## Biaxial strain in the (001) plane as a control on the density of Rb2Se (antifluorite)

The task was to find the biaxial strain in the (001) plane that brought the density of Rb2Se (antifluorite) to 3.180 g/cm³, within 0.004 g/cm³. Calculations were done with r2SCAN in VASP. The available runs covered -2.25, -1.5, -0.75 and 0 % and no other settings.

A first run at -1.5 % gave 3.237 g/cm³.

So far the value had been too high. As stretching a crystal usually lowers its density, the search continued at -0.75 %, where the result was 3.208 g/cm³.

Following a straight line through the previous two runs to about -0.03 %, we ran at the nearest setting, 0 %, and obtained 3.179 g/cm³.

This was within the tolerance, and the search ended after three runs.